Runs with PBEsol in GPAW determine at which share of Sb replaced by As the band gap of Li3Sb (P6_3/mmc) comes to 0.465 eV, within 0.004 eV. Calculations can be run at 0, 33.3, 50, 83.3 and 100 % only.

A first run at 33.3 % yields 0.456 eV. Too low. With one run the direction is unknown, so a second run is made at 0 %: 0.417 eV.

The last step went the wrong way. On the other side, 50 % gives 0.466 eV. That is close enough to the target, so the search stops here.